At which strain along [001] under uniaxial stress does NiPt3Si2Ge2 (Pm) reach a volume per atom of 15.839 Å³, within 0.010 Å³? revPBE calculations in SIESTA answer this. Runs can be made at -2.4, -1.2, 0, +1.2 and +2.4 % only.

A first run at 0 % yields 15.725 Å³. The value is too low. Since stretching a crystal usually gives it more volume, the next setting is +1.2 %, which gives 15.782 Å³. Drawing a straight line through the last two results gives roughly +2.4 %. The closest setting, +2.4 %, yields 15.839 Å³. This matches 15.839 Å³ within the tolerance. The search ends after three runs.